Calculations (PBE+D3(BJ), GPAW) are used to find at which biaxial strain in the (001) plane the volume per atom of Mo4Te3Se5 (Pm) equals 21.043 Å³, to within 0.020 Å³. Runs are possible only at the following settings: -1.5, -1, -0.5 and 0 %.

At 0 %, 21.380 Å³ is obtained.

Because stretching a crystal usually gives it more volume, and the value obtained so far is too high, the search was moved to −1 %. This run gave 21.055 Å³. This is within the tolerance, and the search ends.